# Tuning the density of KSbSe2 (P2/c) by biaxial strain in the (100) plane

At what biaxial strain in the (100) plane is the density of KSbSe2 (P2/c) equal to 4.19 g/cm³, within 0.02 g/cm³? PET-MAD-S 1.6 calculations in UPET 0.3.1 give the answer. Runs are possible only at the following settings: -4.5, -3, -1.5 and 0 %.

At -3 % the result is 4.14 g/cm³. So far the result is too low. Because stretching a crystal usually lowers its density, the search moves to -4.5 %, which gives 4.22 g/cm³. Neither neighbour is within the tolerance: -4.5 % and -3 % bracket 4.19 g/cm³ but both miss. Closest: -4.5 %, at 4.22 g/cm³. A straight line between the two gives roughly -3.9 %.